## Dependence of the mean nearest-neighbour distance of Ba3Zr2Te3S4 (I4mm) on pressure

This section determines the pressure at which the mean nearest-neighbour distance of Ba3Zr2Te3S4 (I4mm) reaches 2.71 Å, within 0.01 Å. The question is answered by calculations with PBE in SIESTA. Results can be obtained at 0, 2, 4 and 6 GPa, and at no other settings.

The search begins at 0 GPa, where the result is 2.80 Å. It is known that pressure usually brings the atoms closer together. As the value at this stage is too high, the search proceeds to 2 GPa, which gives 2.76 Å. A straight line through the last two runs reaches the target at about 4.5 GPa. The nearest available setting is 4 GPa, which gives 2.74 Å. A linear estimate based on the last two results places the target near 7.0 GPa. The run is therefore made at 6 GPa, the closest available setting, and yields 2.72 Å. The value falls within the accepted tolerance, which brings the search to an end after four runs.